**Finding the pressure that gives Mg4GaCuO6 (P2/m) the wanted lattice parameter a**

Question for this entry: at which pressure does the lattice parameter a of Mg4GaCuO6 (P2/m) come to 5.2011 Å (within 0.0040 Å)? I answer it with SevenNet-l3i5 runs in SevenNet 0.13.0. I can only run the calculations at 0, 2, 4 and 8 GPa.

Starting at 0 GPa, I get 5.2423 Å. So far the result is too high. I know that pressure usually shortens the lattice parameters, so the next setting to try was 4 GPa. It gave 5.1999 Å. Close enough to 5.2011 Å. Search done.